Screening crystals of space group Cm by mean nearest-neighbour distance

I look for a mean nearest-neighbour distance of 1.54 Å, within 0.03 Å, among 10 crystals of space group Cm. The calculations are done with PET-OMat-S in UPET, one crystal at a time.

I already know the mean atomic mass of all candidates. Here it is:

\begin{tabular}{lr}
\hline
candidate & mean atomic mass (u) \\
\hline
Sr3CaLiGaAs4 & 67.93 \\
HfGeSn2N4 & 68.07 \\
AlGa3SbAs2P & 67.34 \\
TiAlIn4As5P & 78.31 \\
AlGa5Bi6 & 135.79 \\
Zn2Cd3S5 & 62.83 \\
GaB2PN2 & 25.06 \\
AlGa3In2Sb5As & 95.79 \\
Al2GaCd3As3Se3 & 76.88 \\
ScAl2GaIn2N6 & 40.19 \\
\hline
\end{tabular}

For crystals of space group Cm, I know from earlier results that the mean nearest-neighbour distance mostly rises with the mean atomic mass. Where I need a larger mean nearest-neighbour distance, I pick a candidate whose mean atomic mass is higher.

1. For TiAlIn4As5P, the first candidate, I find 2.56 Å.
2. That is too high, so I turn to a crystal with a lower mean atomic mass: GaB2PN2, at 25.06 u. It gives 1.55 Å.

That is within the tolerance, so this is the crystal I was looking for.